### Adjusting biaxial strain in the (0001) plane to obtain a given mean nearest-neighbour distance for WMoSi2C4 (P3m1)

Calculations with PET-OMAD-S, run in UPET 0.3.1, are used to locate the biaxial strain in the (0001) plane at which the mean nearest-neighbour distance of WMoSi2C4 (P3m1) comes to 1.9313 Å, with a tolerance of 0.0007 Å. Calculations are available at -1, -0.5, 0, +0.5 and +1 % and at no other settings.

At 0 %, the starting point, the result is 1.9282 Å. So far the result is too low. It is known that stretching a crystal usually moves its atoms apart, and this points the search toward +1 %. The value there is 1.9346 Å. A linear estimate from the last two results puts the target near +0.48 %. The closest setting that can be used is +0.5 %, where the result is 1.9314 Å. The target of 1.9313 Å is thereby met within the tolerance, after three runs in all.

Gathered here, in the order of their execution, are all the runs described in this section.

```
strain (%)	mean nearest-neighbour distance (Å)
0	1.9282
1	1.9346
0.5	1.9314
```